At which strain along [001] under uniaxial stress does the volume per atom of ZnGeP2 (I-42d) come to 19.744 Å³, within 0.006 Å³? We run PBEsol calculations in VASP to find out. We restrict the search to 0, +0.5, +1 and +1.5 %, since the setup allows runs at these settings only.

Our first run uses 0 % and returns 19.704 Å³.

The last run leaves the value too low. It is known that stretching a crystal usually gives it more volume. Accordingly, the next run takes +1 %, giving 19.778 Å³.

Drawing a straight line through the last two results, we expect the target at about +0.54 %. The closest setting we can use is +0.5 %, which gives 19.741 Å³.

This is within the tolerance, so the search ends.